The target is a band gap of 4.131 eV, within 0.100 eV. There are 11 crystals that contain nitrogen to choose from. Candidates are calculated one by one, using LDA in CP2K. The crystal structures were relaxed beforehand with PBEsol. The table below shows the known mean atomic mass of each candidate.

\begin{tabular}{lrr}
\hline
candidate & structure & mean atomic mass (u) \\
\hline
Sc3In2N5 & I4/mmm & 43.45 \\
Ti5CN4 & R-3m & 30.74 \\
GaAlN2 & P4/nmm & 31.18 \\
TiZnIn2N4 & P-6m2 & 49.86 \\
AlGa3In2N6 & P31m & 45.82 \\
ZrN & NiAs type & 52.62 \\
MgSiN2 & Pna2\_1 & 20.10 \\
Cr3AgN & P-4m2 & 55.57 \\
YScN2 & P4/mmm & 40.47 \\
Zr2VN3 & Immm & 45.90 \\
TiSi2GeN4O2 & P1 & 26.47 \\
\hline
\end{tabular}

The choice is guided by earlier results. In crystals that contain nitrogen, the mean atomic mass and the band gap mostly move in opposite directions. A higher mean atomic mass points to a smaller band gap.

Start with YScN2. The calculation gives 0.000 eV. That is too low. So the next crystal should have a lower mean atomic mass. The choice is MgSiN2, with a mean atomic mass of 20.10 u. It gives 4.097 eV. This is the crystal we were looking for.